To find the pressure that brings the lattice parameter a of Nb2WC3 (P-3m1) to 3.119 Å (within 0.002 Å), I ran a series of PBE calculations in GPAW. Runs are only possible at 0, 2.5, 5, 7.5 and 10 GPa, so I'll stick to those.

At 0 GPa the first calculation gives 3.141 Å. The result so far is too high, and pressure usually shortens the lattice parameters. That points to 5 GPa, and the run there gave 3.125 Å. From a linear estimate on the last two runs, the target should be at about 6.9 GPa. I went with 7.5 GPa, the nearest option, and it gives 3.118 Å. That meets the target within the tolerance, after three runs.

For reference, this is the full list of runs, in the order they were done.

| pressure (GPa) | a (Å) |
|---|---|
| 0 | 3.141 |
| 5 | 3.125 |
| 7.5 | 3.118 |